To find a crystal among 10 crystals of space group P2/m with a band gap of 1.762 eV (within 0.090 eV), candidates were calculated one after another at the PBE level using Quantum ESPRESSO 7.5. All calculations were carried out on structures that had been relaxed beforehand using PBEsol. For every candidate, the mean atomic mass was available beforehand and is given below.

<table>
<tr><th>candidate</th><th>mean atomic mass (u)</th></tr>
<tr><td>Nb2O5</td><td>37.97</td></tr>
<tr><td>KYSO</td><td>44.02</td></tr>
<tr><td>Fe2NiPt</td><td>91.37</td></tr>
<tr><td>YScGaInN4</td><td>46.80</td></tr>
<tr><td>NiAgSe2S2</td><td>64.77</td></tr>
<tr><td>CoNi2Pd</td><td>70.68</td></tr>
<tr><td>Pb8Se5S3</td><td>134.29</td></tr>
<tr><td>HfV7N8</td><td>40.45</td></tr>
<tr><td>Ag2Au2Pt</td><td>160.95</td></tr>
<tr><td>RbY2AgF8</td><td>43.59</td></tr>
</table>

The choice among the candidates is guided by earlier results for crystals of space group P2/m, in which a higher mean atomic mass mostly came with a smaller band gap.

For the first candidate, Fe2NiPt, the calculation gives 0.000 eV. Since the result falls short of the target, we moved to a lower mean atomic mass and calculated Nb2O5 (37.97 u), obtaining 1.738 eV. With this result, the search has found the crystal it was looking for, after two runs.